## A target ionisation energy among films that contain tellurium

So here's the problem: of 17 films that contain tellurium, which one has an ionisation energy of 5.37 eV, to within 0.05 eV? We'll compute the ionisation energy one candidate at a time, with PBEsol in GPAW. From earlier calculations, we already know the band gap of each candidate:

```
candidate             crystal structure                    film  band gap (eV)
PbTe(010)                     NiAs type                   7.7 Å            0.5
Cd3Hg3TeSe2S3(10-10)               P31m                  19.3 Å            0.4
ZnCdHgTe3(100)                     Imm2                   4.5 Å            1.6
Cd2TeS(11-20)                      P3m1                   4.3 Å            2.3
LiScTe4(001)                     P2_1/c                  10.4 Å            0.5
MgHgTeSe(11-20)                    P3m1                   4.4 Å            2.1
SnPb2TeSe2(100)                    Immm                   4.3 Å            0.5
Mg2Zn3Te5(100)                     Imm2                   6.6 Å            1.7
Pb5TeSe4(110)                      C2/m                   8.2 Å            0.9
GeSnTeS(11-20)                      R3m                   8.3 Å            0.6
LiSbTe2(10-10)                    P-3m1                  14.8 Å            0.8
NaSbTe2(11-20)                     R-3m                   8.7 Å            0.9
Pb2TeS(010)                        C2/m                  17.6 Å            0.8
Ge2TeSe(11-20)                      R3m                   6.1 Å            0.5
Cd5TeSe2S2(100)                    Imm2                   6.4 Å            1.6
GeTe(11-20)                         R3m                  22.9 Å            0.4
BiSbTeO2(101)                         –  8 Å, Sb at the surface            1.0
```

The choice is guided by earlier results for films that contain tellurium, in which a larger band gap mostly came with a higher ionisation energy.

1. The first candidate is Pb2TeS(010), which gives 4.52 eV.
2. Too low. We go to a larger band gap and take Mg2Zn3Te5(100), whose band gap is 1.7 eV. That gives 5.39 eV.

That meets the target of 5.37 eV within the tolerance, so this crystal is the answer. The search took two runs.